The question considered here is the biaxial strain in the (001) plane at which Mn2SnS4 (Cmmm) attains a volume per atom of 18.435 Å³, with a tolerance of 0.070 Å³. Calculations with PBEsol, carried out in VASP, are used to answer it. Calculations are available only at -2.4, -1.2, 0, +1.2 and +2.4 %.

A first calculation at +1.2 % yields 19.115 Å³. Stretching a crystal usually gives it more volume, as is known. As the value so far is too high, the search continues with -1.2 %, which produces 18.447 Å³. This is within the tolerance of the target, and the search ends here.